For SiGe5N8 (Pm), the biaxial strain in the (001) plane is varied until the calculated density equals 4.71 g/cm³ within 0.01 g/cm³. All runs use PBE in GPAW. Calculations are available only at the settings 0, +1, +2 and +3 %.

The first run, at +3 %, gives 4.62 g/cm³. At this stage the value was too low. It is known that stretching a crystal usually lowers its density. The search therefore turned to +1 %, and the result was 4.73 g/cm³. The target lies between the results at +1 % and +3 %, so the next run is made at +2 %, between the two. It gives 4.67 g/cm³. The search ends without a suitable setting. The target of 4.71 g/cm³ falls between the results for the neighbouring settings +1 % and +2 %, yet both lie outside the tolerance. The nearest result is that of +1 %, at 4.73 g/cm³, and linear interpolation places the target at about +1.3 %.